We search 11 crystals of three elements for an effective electron mass of 0.17 mₑ, within 0.04 mₑ, calculating one candidate at a time with r2SCAN in the unnamed code. From earlier calculations, the minimum direct gap of each candidate is already known, and the values are listed below.

| candidate | structure | minimum direct gap (eV) |
|---|---|---|
| SiGeO4 | Cmmm | 4.1 |
| AlInO3 | R32 | 3.5 |
| CsTlCl3 | Fm-3m | 1.8 |
| ZnHgSe2 | Cm | 0.4 |
| TlAgTe | P4/nmm | 1.3 |
| LiBS2 | I-42d | 2.8 |
| LiGaSe2 | I-42d | 2.7 |
| RbBiF6 | R-3 | 4.0 |
| LiBiO3 | R-3c | 1.1 |
| AlGa2Sb3 | I-4m2 | 0.8 |
| ScAlO3 | P6_3/mmc | 5.1 |

Earlier results for crystals of three elements show that those with a larger minimum direct gap mostly have a larger effective electron mass, and we use this to guide the choice of the next candidate.

Beginning with AlGa2Sb3, we find an effective electron mass of 0.05 mₑ. The result is too low, so we pick TlAgTe, which has a larger minimum direct gap of 1.3 eV. Its calculation gives 0.18 mₑ. This crystal satisfies the target of 0.17 mₑ, which ends the search.